# Finding the biaxial strain in the (001) plane that gives CuInS2 (I-42d) the volume per atom we want

To find the biaxial strain in the (001) plane at which the volume per atom of CuInS2 (I-42d) comes to 21.532 Å³ (within 0.020 Å³), I did a series of PET-MAD-S 1.6 calculations with UPET 0.3.1. For the setting itself, the options are limited to 0, +1, +2 and +3 %.

The run at +1 % came first, with 21.338 Å³.

With the current value too low, and given that stretching a crystal usually gives it more volume, the sensible next step was +3 %. It produced 21.529 Å³. With that, the target of 21.532 Å³ is met within the tolerance, and the search is done.